At which pressure does the Fermi velocity of GaCuO2 (I4mm) come to 5.3 ×10⁵ m/s, within 0.2 ×10⁵ m/s? Calculations with r2SCAN+D3(BJ) in the unnamed code answer this. The settings that can be run are 0, 4, 8, 12 and 16 GPa, and nothing in between.

Starting at 4 GPa, the result is 3.8 ×10⁵ m/s. This is too low, and a single run does not show which way to go, so a second run is made at 12 GPa. It gives 5.6 ×10⁵ m/s.

Next comes 8 GPa, between 4 GPa and 12 GPa, whose results lie on either side of the target. It gives 4.7 ×10⁵ m/s. Between the neighbouring settings 8 GPa and 12 GPa, the results bracket 5.3 ×10⁵ m/s, yet both miss the tolerance. Of the two, 12 GPa comes closest with 5.6 ×10⁵ m/s. Interpolating linearly, the target would be reached near 10.7 GPa.